At which share of Te replaced by S does the lattice parameter c of ZrVTe8 (P422) come to 6.21 Å, within 0.03 Å? This was determined from PBEsol calculations performed in VASP 6.6.1. Runs are available at 0, 62.5, 87.5 and 100 % and at no other settings.

An initial calculation at 0 % returned 6.89 Å. An extreme setting was used for the first run, and its value exceeded the target. The remaining candidates therefore all lay to one side of it. Moving to 87.5 % gave 6.28 Å.

From a linear estimate through the last two runs, the target should be reached at roughly 98 %. At 100 %, the closest accessible setting, the value was 6.20 Å. With this value inside the tolerance, the search was concluded.